Selection of a crystal by maximum zone-centre phonon frequency without LO shift from crystals that contain oxygen

Which of 11 crystals that contain oxygen has a maximum zone-centre phonon frequency without LO shift of 488.4 cm⁻¹, within 20.0 cm⁻¹? The maximum zone-centre phonon frequency without LO shift is calculated with MACE-MPA-0 in MACE, one candidate at a time.

Previous calculations provide the following mean nearest-neighbour distance for the candidates.

```
candidate   structure  mean nearest-neighbour distance (Å)
CdGeH2O4           Pm                                 1.42
Si2TeO3            C2                                 1.79
CdSiCO           P3m1                                 1.91
Li2ZnSeO       P4/mmm                                 2.18
Ba2LaTi3O8     P4/mmm                                 2.16
LaYTaNbO8          P2                                 2.01
ZrHf2NbO8         R3m                                 2.18
ScAlBi2O6        Imm2                                 2.06
Bi2O5            Cmmm                                 2.15
ZrHfO4         I4_1md                                 2.10
Y2PTe2O         P-3m1                                 2.66
```

The choice of the next candidate follows a trend from earlier results for crystals that contain oxygen: where the mean nearest-neighbour distance is larger, the maximum zone-centre phonon frequency without LO shift is mostly lower.

For ScAlBi2O6, the first candidate, the maximum zone-centre phonon frequency without LO shift is 637.7 cm⁻¹.

Too high. A crystal with a larger mean nearest-neighbour distance is chosen, Bi2O5 (2.15 Å), and gives 531.3 cm⁻¹.

This is too high, so the next candidate has a larger mean nearest-neighbour distance: Ba2LaTi3O8, with 2.16 Å. It gives 479.9 cm⁻¹.

This matches 488.4 cm⁻¹ within the tolerance. The search ends here.